Al3InO6 (R3): choosing the biaxial strain in the (0001) plane to reach a given band gap

To find the biaxial strain in the (0001) plane that gives Al3InO6 (R3) a band gap of 3.530 eV within 0.030 eV, I ran a series of PBE+D3 calculations with SIESTA. All structures had first been relaxed using PBEsol. Only a fixed set of settings could be run, namely -1.2, 0, +1.2 and +2.4 %.

The first run, at 0 %, gave 3.725 eV. Too high a value and no indication of direction led to a second run, at −1.2 %, which yielded 3.882 eV.

The last two runs, joined by a straight line, point to about +1.5 %. I therefore calculated at +1.2 % and obtained 3.547 eV. With this value inside the tolerance, I ended the search, having made three runs.